Which of 13 crystals of space group Amm2 that contain oxygen reaches a volume per atom of 13.069 Å³ within 0.100 Å³? I address this with PET-OMAD-S calculations in UPET, one candidate after another. Each candidate's mean atomic mass is known in advance, as listed in the following table.

```
candidate	mean atomic mass (u)
SrZrO3	45.37
TaPb2AsO6	76.63
CrMoO6	30.49
TaSbO5	54.67
SrHfO3	62.82
TiWO5	44.53
KHf2BiO6	70.11
Zn3CdO4	46.57
WMoO5	51.40
YTaPb2O6	78.03
MoSiO5	29.15
Zr3HfO8	48.35
SrTiO3	36.70
```

Among crystals of space group Amm2 that contain oxygen, a higher mean atomic mass has mostly gone with a larger volume per atom in earlier results, and I rely on this to choose among the candidates.

1. The first candidate is SrHfO3, for which I obtain 13.779 Å³.
2. Since the value is too high, the next candidate should have a lower mean atomic mass. I take TaSbO5 (54.67 u), which yields 13.814 Å³.
3. Contrary to the rule of thumb, TaSbO5 lies further from the target, which shows that the mean atomic mass alone does not decide the outcome. Since the value is too high, the next candidate should have a lower mean atomic mass. I take TiWO5 (44.53 u), which yields 12.896 Å³.
4. A straight line through the last two results puts the target at a mean atomic mass of about 46.44 u. Of the remaining candidates, Zn3CdO4 (46.57 u) comes closest and gives 12.793 Å³.
5. Zn3CdO4 does not follow the rule of thumb, indicating that factors other than the mean atomic mass also count. With the result below the target, I move to WMoO5, whose mean atomic mass of 51.40 u is higher. The calculation gives 13.107 Å³.

This crystal matches the target of 13.069 Å³ within the tolerance, so it is the one I was looking for. The search took five runs.